For In3Os (P4_2/mnm), which share of Os replaced by Fe gives a median optical transition energy of 2.577 eV, within 0.040 eV? We answer this with calculations in VASP, using r2SCAN. Only the settings 0, 25, 50 and 100 % are available for calculation.

Starting at 0 %, we obtain 3.147 eV. With the first setting already at the limit of the range and its result too high, every remaining candidate lies on one side. Next in line is 50 %, with a result of 2.581 eV. Since this is close enough to 2.577 eV, the search ends at this point.